Finding the biaxial strain in the (0001) plane that gives FeNi3 (R-3m) its target density of states near the Fermi level

The question for FeNi3 (R-3m) is at which biaxial strain in the (0001) plane its density of states near the Fermi level reaches 1.179 states/eV per atom, within 0.006 states/eV per atom. We answer it with PW91 calculations in SIESTA. All structures used here come from an earlier relaxation with PBEsol. For this study, runs are limited to -1.5, 0, +1.5 and +3 %, with nothing in between.

Starting point: -1.5 %, which gives 1.115 states/eV per atom.
Too low at the very first setting, which was already at the edge of the range. So the search can only continue on one side, and 0 % is the next stop. It returns 1.134 states/eV per atom.
The straight line through the two most recent runs hits the target around +3.6 %. At +3 %, the nearest available setting, we get 1.242 states/eV per atom.
A straight line through the last two runs reaches the target at about +1.3 %. The nearest available setting is +1.5 %, which gives 1.182 states/eV per atom.
Close enough to the target of 1.179 states/eV per atom, so we are done after four runs.